I search for the biaxial strain in the (0001) plane that brings the volume per atom of GaBAsN (P-6m2) to 15.962 Å³ ± 0.030 Å³, calculating with rev-vdW-DF2 in VASP 6.6.1. I can run calculations only at the following settings: -1, -0.5, 0, +0.5 and +1 %.

I start at 0 % and obtain 16.244 Å³. My current result is too high, and stretching a crystal usually gives it more volume. I therefore chose −0.5 % and obtained 16.106 Å³.

Drawing a straight line through the last two results puts the target near −1.02 %. At −1 %, the nearest setting, I obtain 15.959 Å³. This meets the target within the tolerance, which ends the search after three runs.